Calculations with PET-OMAD-S in UPET are used to find the share of Cd replaced by Zn that brings the maximum zone-centre vibration frequency of BaCd (CsCl type) to 89.42 cm⁻¹, within 0.70 cm⁻¹. Calculations can be done at 0, 33.3, 66.7 and 100 % and at no other setting.

A first calculation at 66.7 % yields 98.18 cm⁻¹.
With the value too high and the direction unknown after one run, the next run is at 0 %. It yields 89.12 cm⁻¹.
This agrees with 89.42 cm⁻¹ to within the tolerance, and the search is complete.
An interpolation between runs puts the exact value of 89.42 cm⁻¹ at about 2.2 %.